The aim is to find the biaxial strain in the (010) plane at which Ag2AuSn (Pmm2) has an in-plane stress of 0.70 GPa, to within 0.20 GPa. Calculations use PET-OMAD-S in UPET. We can run the calculation at -1.6, -0.8, +0.8 and +1.6 %, but not at any other setting.

Starting from +1.6 %, the calculation returns 1.34 GPa. So far the result is too high. It is known that more stretching needs more tensile stress. This points to +0.8 % as the next setting, which yields 0.64 GPa. With this, the target is met and the search is complete. The runs suggest that exactly 0.70 GPa corresponds to about +0.869 %.